A target maximum zone-centre phonon frequency without LO shift among crystals that contain manganese

Which of these 13 crystals that contain manganese has a maximum zone-centre phonon frequency without LO shift of 211.46 cm⁻¹, within 7.00 cm⁻¹? We calculate the maximum zone-centre phonon frequency without LO shift one candidate at a time with PET-OMat-S in UPET.

Here is the mean atomic mass of every candidate, which we know beforehand.

```
candidate,structure,mean atomic mass (u)
Mn2PtIr,C2/m,124.3
MnCoCu5Pd,Pmm2,67.3
MnNi2Pt3,P2/m,126.3
CaMnBiAs,I4/mmm,94.7
Mn2TeS,R3m,67.4
Mn4Fe5Pt,P4/mmm,69.4
TiVMnFe,P4mm,52.4
MgMnBi,half-Heusler,96.1
VMnP2,P-3m1,42.0
HfMn3Fe3Ge6,P2,72.8
MnFe3Pd2Pt2,Pmmm,103.2
ZrMnSi2,Pmn2_1,50.6
Mn2ZnNi,P4/mmm,58.5
```

For crystals that contain manganese, earlier results point to a pattern: when the mean atomic mass is higher, the maximum zone-centre phonon frequency without LO shift is mostly lower. We choose candidates with that in mind. First up is MgMnBi, which gives 200.62 cm⁻¹. Below the target, so a lower mean atomic mass is next: CaMnBiAs with 94.7 u. Result: 209.80 cm⁻¹. That matches the target 211.46 cm⁻¹ within the tolerance, so this is the crystal we wanted.